For Au2Pb (cubic Laves), the biaxial strain in the (110) plane is varied until the mean nearest-neighbour distance equals 2.961 Å within 0.002 Å. Each run uses SCAN in VASP 6.6.1. For this search, runs are limited to 0, +1.2, +2.4 and +3.6 %.

The search starts at 0 %, which gives 2.979 Å. The first run used the outermost setting and gave a value that is too high. Only settings on one side remain, so the next run uses +2.4 %. It gives 2.941 Å. A straight line through the two latest results gives about +1.1 %. The nearest setting that can be used is +1.2 %. It gives 2.960 Å. The result matches 2.961 Å within the tolerance. The search ends here.